Finding the pressure at which CaMgC2O6 (R-3) reaches a target band gap

At what pressure does CaMgC2O6 (R-3) reach a band gap of 5.813 eV, within 0.005 eV? Calculations with r2SCAN in VASP 6.6.1 can answer that, as follows. Before these calculations, the structures had been relaxed with a different method, PBEsol. The set of settings is fixed at 0, 4, 8 and 12 GPa, and runs outside that set are not possible.

Starting at 0 GPa, the calculation gives 5.767 eV. The first run used a setting at one end of the range, and its value came out too low. That leaves only the settings on one side, so the next run uses 8 GPa. It gives 5.842 eV.

From a straight line through the two most recent results, the target should be at about 4.9 GPa. The run at 4 GPa, as close as possible to that, gives 5.811 eV. That counts as a match for the target, and the search is finished after three runs.